Among 13 elemental crystals, we look for one with a maximum zone-centre phonon frequency without LO shift within 7 cm⁻¹ of 227 cm⁻¹. Calculations with PET-OMAD-S in UPET are run for one candidate at a time. The table below lists the volume per atom of every candidate, taken from earlier calculations.

```json
[
  {"candidate": "Y (hcp)", "volume per atom (Å³)": 31.33},
  {"candidate": "Cd (hcp)", "volume per atom (Å³)": 20.96},
  {"candidate": "Ge (P4_32_12)", "volume per atom (Å³)": 20.24},
  {"candidate": "Sn (diamond)", "volume per atom (Å³)": 34.79},
  {"candidate": "Sn (I4_1/amd)", "volume per atom (Å³)": 26.78},
  {"candidate": "Al (hcp)", "volume per atom (Å³)": 16.29},
  {"candidate": "Nb (hcp)", "volume per atom (Å³)": 18.05},
  {"candidate": "Pt (P6_3/mmc)", "volume per atom (Å³)": 15.05},
  {"candidate": "Sr (hcp)", "volume per atom (Å³)": 52.11},
  {"candidate": "Ti (P6/mmm)", "volume per atom (Å³)": 16.45},
  {"candidate": "Ge (I4_1/amd)", "volume per atom (Å³)": 18.32},
  {"candidate": "Te (P3_121)", "volume per atom (Å³)": 31.83},
  {"candidate": "Pd (P6_3/mmc)", "volume per atom (Å³)": 14.57}
]
```

Earlier results for elemental crystals show that those with a larger volume per atom mostly have a lower maximum zone-centre phonon frequency without LO shift. This guides the choice.

Our first choice is Te, and its maximum zone-centre phonon frequency without LO shift is 129 cm⁻¹.

The result is below the target. We therefore turn to a crystal with a smaller volume per atom, namely Pd (14.57 Å³), and obtain 229 cm⁻¹.

No further crystals need to be checked, since this one is within the tolerance of the target.